## Solution: the strain along [11-20] under uniaxial stress needed for a given density of SiC (P3m1)

The task is to find the strain along [11-20] under uniaxial stress at which SiC (P3m1) has a density of 3.215 g/cm³, to within 0.005 g/cm³. The density is calculated with Vashishta in LAMMPS 22 Jul 2025. We are restricted to runs at -3, -1.5, 0, +1.5 and +3 %.

The search begins with a run at 0 %, which gives 3.235 g/cm³.

It is known that stretching a crystal usually lowers its density. Since the value so far is too high, this points the search toward +3 %, and that setting gives 3.191 g/cm³.

A straight line through the last two runs reaches the target at about +1.4 %. The nearest available setting is +1.5 %, which gives 3.212 g/cm³.

This is within the tolerance of the target, so the search ends here.